Calculations with PBEsol in VASP are used to find, among 12 crystals of space group Pnma, a crystal with a band gap of 0.53 eV, within 0.10 eV. The candidates are treated one at a time. Values of the formation energy, obtained in earlier calculations, are available for all candidates and are given below.

```
candidate  formation energy (eV/atom)
Li3NbO4                       -2.4852
CaHfS3                        -1.8164
LaGaO3                        -2.8150
ZrRuP                         -1.2133
La3NbO7                       -3.4175
AgAuS                          0.0503
Fe2P                          -0.5936
Ta2As3                        -0.3259
SrGaBO4                       -2.5501
Bi2Se2S                       -0.3617
HfIn                          -0.0480
SrInPb                        -0.4510
```

Earlier results for crystals of space group Pnma show that those with a higher formation energy mostly have a smaller band gap. This tendency guides the choice of candidates here.

The search begins with HfIn, for which the calculation gives 0.00 eV.

The result is below the target, which points to a crystal with a lower formation energy. For SrInPb, with a formation energy of -0.4510 eV/atom, the value obtained is 0.00 eV.

To raise the result, a candidate with a lower formation energy is selected, namely Fe2P (-0.5936 eV/atom). It yields 0.00 eV.

This value is too low, so a crystal with a lower formation energy is considered next: ZrRuP, whose formation energy is -1.2133 eV/atom. It gives 0.00 eV.

Since the result falls short of the target, the next candidate is chosen with a lower formation energy. This is CaHfS3, with a formation energy of -1.8164 eV/atom, and its calculation yields 0.48 eV.

CaHfS3 meets the target with 0.48 eV, after five runs.